We search 11 crystals that contain sulfur for a band gap of 5.983 eV, within 0.100 eV, calculating one candidate at a time with TASK in VASP. Before these calculations, the structures were relaxed with HSE06, which is not the method used for the values themselves. The mean atomic mass is already known for every candidate and is listed below:

```
candidate    structure  mean atomic mass (u)
MgGeS3             R-3                    39
CdS           wurtzite                    72
MgS           wurtzite                    28
AgGaS2           I-42d                    60
Zn6SeS5          P-62m                    53
Al2TeS2         I4_1md                    49
GaInCu2S4          I-4                    55
Ca2Pb2BiSbS       I4mm                   122
Mg4Te3S             Cm                    64
GaCdCuS3            Cm                    57
CaMg2S3          P-3m1                    31
```

Since earlier results for crystals that contain sulfur show that a higher mean atomic mass mostly comes with a smaller band gap, we choose the next candidate with this in mind.

1. The first candidate is Zn6SeS5, whose band gap comes out at 1.350 eV.
2. As this falls short, the next choice is MgS, whose mean atomic mass of 28 u is lower, and its result is 5.985 eV.

We have therefore found the crystal in question and can stop here.